The question here is which biaxial strain in the (001) plane brings the volume per atom of BaSe (rock salt) to 36.53 Å³, within 0.06 Å³. I ran r2SCAN+D4 in VASP 6.6.1 to find it. The available runs cover -1, -0.5, 0, +0.5 and +1 % and nothing in between.

The first run, at 0 %, gives 36.36 Å³.
With the value too low, I used what is known from physics: stretching a crystal usually gives it more volume. That pointed me to +1 %, and the run gave 36.98 Å³.
A straight line through the last two runs reaches the target at about +0.27 %. The nearest setting available is +0.5 %, which gives 36.67 Å³.
I found no setting that works. 0 % and +0.5 % are neighbouring settings, and the target of 36.53 Å³ lies between their results, but neither result is within the tolerance. The closer one is +0.5 %, at 36.67 Å³. A straight line between the two results reaches the target at about +0.27 %.